Calculations with PBEsol in VASP determine the share of Ti replaced by Zr at which the effective hole mass of TiNiSn (half-Heusler) comes to 0.699 mₑ, within 0.020 mₑ. The accessible settings are limited to 0, 25, 50, 75 and 100 %.

Starting at 0 % gives 0.924 mₑ. The first run used an extreme setting and gave a value that is too high, which leaves settings on one side only. The next is 50 %, giving 0.769 mₑ. A linear estimate from the last two runs puts the target near 73 %. The closest setting available is 75 %, which gives 0.694 mₑ. The result is within the tolerance, so the search stops here, after three runs.